Among 13 crystals of space group C2/m, we are looking for one whose formation energy is -0.56 eV/atom, to within 0.07 eV/atom. Each candidate is calculated in turn with PET-OMAD-S in UPET.

From earlier calculations, we already know the volume per atom of each candidate. The table below lists these values.

| candidate | volume per atom (Å³) |
|---|---|
| LiAsSe2 | 20.7 |
| Ge6Te3Se2S | 23.1 |
| Pb4Te3Se | 32.1 |
| Sc5Al2N7 | 10.4 |
| Al2Ga | 16.5 |
| Zr2HfN3 | 11.6 |
| Ta5NbRu6 | 15.5 |
| NaTlSb2Se4 | 26.5 |
| BaSrPd4P4 | 17.8 |
| Pb2TeS | 29.5 |
| Y2Sc4AlN7 | 11.7 |
| Zr2Hf3N5 | 11.5 |
| Ca2HgC3N6 | 14.1 |

We can use what earlier results tell us about crystals of space group C2/m. In these, the ones with a larger volume per atom mostly also have a higher formation energy, and this steers the search.

Starting with BaSrPd4P4, we find a formation energy of -0.85 eV/atom. We are too low, which points to a crystal with a larger volume per atom. With 20.7 Å³, LiAsSe2 fits, and it gives -0.55 eV/atom. That makes this crystal the one we wanted, and the search is done.